**Which of the crystals that contain silicon has the wanted density of states near the Fermi level**

Target: a density of states near the Fermi level of 0.51 states/eV per atom, give or take 0.01 states/eV per atom. Candidates: 10 crystals that contain silicon. Method: BLYP in SIESTA, one crystal per run. Before these calculations, the structures had been relaxed with PBE.

The table lists the known mean atomic mass of each candidate.

```
candidate   structure  mean atomic mass (u)
LaAu2Si2       I4/mmm                   118
TiNiSiGe       Pmn2_1                    52
NbV2Si6          C222                    40
TiTaSi2C4        P3m1                    42
CrCo2Si       Heusler                    49
YAu2Si2        I4/mmm                   108
Si2GeSn          P3m1                    62
NbCr2Si6         C222                    41
Ta2NbSi6         C222                    69
LaTiFe4Si4       C2/m                    52
```

Earlier results on crystals that contain silicon link the two properties. Where the mean atomic mass is higher, the density of states near the Fermi level is mostly lower, and this guides which candidate to try.

Starting with TiTaSi2C4, we get a density of states near the Fermi level of 0.30 states/eV per atom. The result is below the target, so we move to a lower mean atomic mass. NbV2Si6 has 40 u and gives 0.51 states/eV per atom. This is the crystal that was sought, with a value matching 0.51 states/eV per atom.